The target is a band gap of 3.49 eV for HfSi4GeN8 (R3m), within 0.01 eV. To find the biaxial strain in the (10-10) plane that gives it, runs with PBE0@PBE in GPAW were made. All calculations use structures relaxed beforehand with LDA. At present, runs can be set up at -3, -2, -1 and 0 % only.

Starting at 0 %, the calculation yields 3.59 eV.

A value that is too high, from a first run at an extreme setting, leaves settings on one side only. Next in line was −2 %, which gave 3.49 eV. Since the result falls within the tolerance of the target, the search ends.